The question addressed here is at which volume per atom the pressure of SnO (CsCl type) reaches 1 GPa, within 1 GPa. It is answered by r2SCAN calculations in VASP 6.6.1. The set of settings at which runs are possible is limited to 14.049, 14.496, 15.392 and 15.841 Å³.

The search begins at 14.496 Å³, where the value is 4 GPa. The current value is too high. It is known that a smaller volume means a higher pressure. The search therefore moves to 15.392 Å³, which yields −3 GPa. The available settings do not include one that reaches 1 GPa within the tolerance. The results for the neighbouring settings 14.496 Å³ and 15.392 Å³ lie on either side of it, with 14.496 Å³ the closer at 4 GPa. Linear interpolation between these results gives about 14.88 Å³.